**The share of Ga replaced by In at which AlGa3P4 (Pmm2) reaches the lattice parameter a I was after**

My question here is simple: what share of Ga replaced by In brings the lattice parameter a of AlGa3P4 (Pmm2) to 4.121 Å, give or take 0.010 Å? To find out, I ran PBE calculations in VASP. I could only run the calculations at 0, 33.3, 50, 83.3 and 100 %, so the answer has to come from those settings.

My first run, at 33.3 %, gives 3.975 Å. That is too low, and one run does not tell me which way to go, so I tried 50 % next. It gives 4.017 Å. I moved the right way but fell short, so next came 83.3 %, which gives 4.088 Å. By a straight line through the last two points, the target should lie around 99 %. At 100 %, the nearest setting, the result is 4.126 Å. Since this is within the tolerance, there was no need for another run.